This part looks for a crystal among 12 crystals of four elements whose mean nearest-neighbour distance is 1.988 Å, with a tolerance of 0.020 Å. Candidates are calculated one after the other with rigid-ion Morse, using LAMMPS.

The mean atomic mass of each candidate is already known and is listed in the table below.

```
candidate    structure  mean atomic mass (u)
Mg2GeSnO6           Pm                  33.6
Mg4SiGeO8         P3m1                  23.3
ZrTi2SiO8         Cmmm                  28.6
SrCaSn2O6         Amm2                  46.1
BaSc2SnO6          R32                  44.2
Li2TiCoO4         C2/m                  23.1
BaCaZr2O6           Pm                  45.6
ZrSiGe2O8         P3m1                  32.7
Ba4SrZr5O15       Cmmm                  53.3
TiZn2SnO6           R3                  39.3
TiGe2SnO8         Cmm2                  36.7
Zr2SiGeO8        P-4m2                  34.3
```

Earlier results for crystals of four elements show that those with a higher mean atomic mass mostly also have a larger mean nearest-neighbour distance. This was used to guide the choice of candidates. BaCaZr2O6 is calculated first, with a result of 2.216 Å. The result lies above the target, so Zr2SiGeO8 is tried next, as its mean atomic mass is lower (34.3 u). It gives 1.722 Å. The last two results give a straight line. The target lies at a mean atomic mass of about 40.4 u. Of the candidates left, TiZn2SnO6 is closest (39.3 u). It gives 1.968 Å. The result is within the tolerance, which means this crystal is the answer, found after three runs.